Problem: find a crystal among 12 crystals of four elements with a volume per atom of 27.019 Å³, within 0.600 Å³. Method: calculate the volume per atom with PBEsol in GPAW, candidate by candidate. Below, each candidate is listed with its mean atomic mass, which is known beforehand.

```
candidate    structure  mean atomic mass (u)
MgZnAg2H6        Fm-3m                  31.1
La4Zr2HfO12        R-3                  58.3
KLaIrO4           I4mm                  62.0
AlIn2As2P         Imm2                  72.9
Zr4Hf2B5C         P3m1                  65.7
Ba2TaBiO6          R-3                  76.1
Sr3MgHF7          Amm2                  35.1
In4SbAsP2        P-4m2                  89.7
Mg3ZnSe2S2          Cm                  45.0
WSnTeSe3          C2/m                 111.2
CdHgPBr           Pmm2                 106.0
Sr2TiBiO6       P4/mmm                  52.8
```

For crystals of four elements, earlier results show that mean atomic mass and volume per atom mostly rise together: a higher mean atomic mass usually means a larger volume per atom. The choice follows from this.

Our first choice is AlIn2As2P, and its volume per atom is 25.230 Å³.

The result is below the target. We therefore turn to a crystal with a higher mean atomic mass, namely Ba2TaBiO6 (76.1 u), and obtain 15.627 Å³.

Contrary to expectation, the result for Ba2TaBiO6 lies further from the target. The mean atomic mass is only a rough guide, and we continue. To bring the value up, we pick a crystal whose mean atomic mass is higher: WSnTeSe3, at 111.2 u. The result is 27.196 Å³.

Its value matches the target of 27.019 Å³ within the tolerance, and the search stops after three runs.